The aim is a minimum direct gap of 3.060 eV for CaZr2PbO6 (Amm2), within 0.020 eV, by changing the pressure. Each setting was calculated with RPBE, using GPAW 26.7.0. For the crystal structures, a relaxation with another method, PBEsol, was done first. Keep in mind that we can only run the calculations at 0, 4, 8 and 16 GPa, so the answer has to be one of those settings.

At 0 GPa, the starting point, the result is 3.384 eV. Starting at an extreme setting has a useful consequence here: the value was too high, so every remaining candidate lies on the same side. The next run used 4 GPa and returned 3.297 eV.

The last two points, joined by a straight line, hit the target at about 14.9 GPa. The nearest setting to that is 16 GPa, which comes out at 3.067 eV. This is close enough to the target of 3.060 eV, and the search ends after three runs.